### Progress on a search of crystals that contain zirconium by reflectance at 589 nm

Among 9 crystals that contain zirconium, we want one with a reflectance at 589 nm of 21.83 %, accepting a deviation of up to 1.00 %. The candidates are run one by one with PBEsol in GPAW 26.7.0. We start from the band gap of each candidate, which earlier calculations provide:

| candidate | structure | band gap (eV) |
|---|---|---|
| ZrN | rock salt | 0.0 |
| ZrSnPb2O6 | P4/mmm | 2.3 |
| ZrZnCu2Se4 | I-42m | 0.8 |
| Zr3HfO8 | I-42m | 4.1 |
| ZrZnAg2Se4 | I-42m | 0.9 |
| Zr2HfTiN2 | Amm2 | 0.0 |
| Zr2TiTaN2 | Amm2 | 0.0 |
| ZrGeO3 | cubic perovskite | 1.4 |
| ZrZnCuAgSe4 | I-4 | 0.8 |

We let earlier results guide the search. For crystals that contain zirconium, those with a larger band gap have mostly shown a lower reflectance at 589 nm.

For the first candidate, Zr2HfTiN2, the result is 46.25 %. The target lies lower, so we went to a crystal with a larger band gap: ZrGeO3, at 1.4 eV, which gives 30.27 %. The last two results define a straight line that reaches the target at a band gap of about 2.1 eV. Among those left, ZrSnPb2O6 is closest (2.3 eV), and its result is 22.46 %. This crystal meets the target within the tolerance, so no further candidates were needed after three runs.